Matching a target ionisation energy within sheets that contain antimony

Question: which of the 13 sheets that contain antimony reaches an ionisation energy of 5.8 eV, within 0.1 eV? It is answered by calculating one candidate at a time with LDA in VASP. The crystal structures were relaxed beforehand with another method, PBE+D3(BJ).

From earlier calculations, the candidates have the band gaps shown in the table.

| candidate | form | band gap (eV) |
|---|---|---|
| Sb2Se3 | 3 layers | 0.661 |
| BiSbTe2Se | 2 layers | 0.371 |
| Sb2S3 | 3 layers | 1.084 |
| BiSbTe3 | 2 layers | 0.402 |
| BiSb3Te6 | single layer | 0.739 |
| Bi2Sb2Te3Se3 | single layer | 0.361 |
| Bi3SbTe6 | 2 layers | 0.439 |
| BiSbS3 | 2 layers | 0.548 |
| ScSbTe3 | single layer | 0.370 |
| Sb2Te3 | single layer | 0.724 |
| GaSbTeSe2 | 2 layers | 0.000 |
| BiSbS2I2 | 2 layers | 1.511 |
| BiSbN2F2 | 2 layers | 1.710 |

Among sheets that contain antimony, a larger band gap has mostly gone with a higher ionisation energy in earlier results, so the search uses this as a guide.

The first candidate is BiSb3Te6, with an ionisation energy of 5.3 eV. Below the target: a larger band gap is needed, and Sb2S3, at 1.084 eV, gives 5.6 eV. Next comes BiSbS2I2, whose band gap of 1.511 eV is nearest to 1.314 eV, where a straight line through the last two results reaches the target. It gives 6.4 eV. Result: no crystal found. From the results so far and the rule that guided the search, the wanted crystal should have a band gap between 1.084 eV and 1.511 eV, yet none of the untried candidates falls in that range. The closest result was that of Sb2S3, with 5.6 eV.